Which biaxial strain in the (0001) plane brings the density of Li3N (P6/mmm) to 1.34 g/cm³ within 0.01 g/cm³? Runs with r2SCAN+D4 in the unnamed code answer this. We can only run the calculations at -2, -1, 0, +1 and +2 %.

The first run, at +2 %, gives 1.29 g/cm³.

The current value is too low, and stretching a crystal usually lowers its density. We therefore try 0 % and get 1.34 g/cm³. The value is close enough. The search ends after two runs.